Among 12 crystals that contain zirconium, a crystal with a formation energy of -2.5771 eV/atom, within 0.1000 eV/atom, is sought. Candidates are calculated one after another with PBE, using VASP. The volume per atom of each candidate is known from earlier calculations and is listed below.

```
candidate     structure  volume per atom (Å³)
Zr3HfO8           P-42m                 11.47
BaCaZr2O6          Cmmm                 14.47
Zr2HfSnO8          Amm2                 11.62
Zr2HfN3            P2/m                 11.98
ZrSi2SnO8            Cm                 22.90
ZrPdRuSi2         I-4m2                 15.72
Zr5TiCr4Ga6        Amm2                 17.03
Ba3ZrSn2O9         Cmmm                 14.85
Zr2Cr2Fe2Si5       Ibam                 13.59
ZrNbPb2O6         Fm-3m                 14.15
ZrO2           P4_2/nmc                 11.55
ZrTiTa2Si4         Pmm2                 16.20
```

In earlier results for crystals that contain zirconium, the formation energies and volumes per atom mostly rise together: a larger volume per atom goes with a higher formation energy. The search draws on this. The first candidate is BaCaZr2O6, with a calculated formation energy of -3.2372 eV/atom. The result lies below the target. Moving to a larger volume per atom, the next candidate is ZrTiTa2Si4 (16.20 Å³), which gives -0.3669 eV/atom. The straight line defined by the two most recent results reaches the target at a volume per atom near 14.87 Å³. Accordingly, Ba3ZrSn2O9 is calculated next, its volume per atom of 14.85 Å³ being the closest among those left. The result is -2.5605 eV/atom. This satisfies the tolerance, so the crystal is the one sought. The search required three runs in total.